### Matching a specified shear modulus among crystals of space group P-4m2

Using UPET and PET-OMat-S, the shear modulus is calculated for candidates from a set of 14 crystals of space group P-4m2, one at a time, until a value within 3.0 GPa of 22.2 GPa is found. Values of volume per atom for all candidates are available from earlier calculations and are given in the table.

\begin{tabular}{lr}
\hline
candidate & volume per atom (Å³) \\
\hline
GaAlP2 & 20.9 \\
Mn3FeNi3Pt & 12.3 \\
Hf8N5 & 14.4 \\
Li2VTe2 & 26.7 \\
TiTaAl3Co3 & 13.7 \\
In3AgAs2Te2 & 32.2 \\
PtSnS4 & 22.8 \\
AlInAs2 & 26.4 \\
TiV3Mn8 & 12.0 \\
In2Co3Ni3C2 & 11.4 \\
NaVCuN2 & 13.7 \\
FeCo3Ni3Ru & 11.4 \\
MnFeNi3Ir3 & 12.6 \\
Fe3Co3Pt2 & 12.6 \\
\hline
\end{tabular}

The choice is guided by earlier results for crystals of space group P-4m2: in these, the shear modulus is mostly lower where the volume per atom is larger. For TiV3Mn8, the first crystal calculated, the shear modulus comes out as 59.5 GPa. To lower the result, GaAlP2 is chosen, whose volume per atom is larger (20.9 Å³). Its value is 48.4 GPa. Above target. Selecting a larger volume per atom: Li2VTe2, volume per atom 26.7 Å³, result 8.9 GPa. From a linear estimate, the target corresponds to a volume per atom near 24.7 Å³. AlInAs2, with 26.4 Å³, is the nearest remaining choice and gives 31.3 GPa. The search ends here without a candidate. According to the rule that guided it and the values computed so far, the wanted crystal would have a volume per atom from 26.4 Å³ to 26.7 Å³, and none of the candidates not yet computed lies in that interval. Of the crystals computed, AlInAs2 came closest, at 31.3 GPa.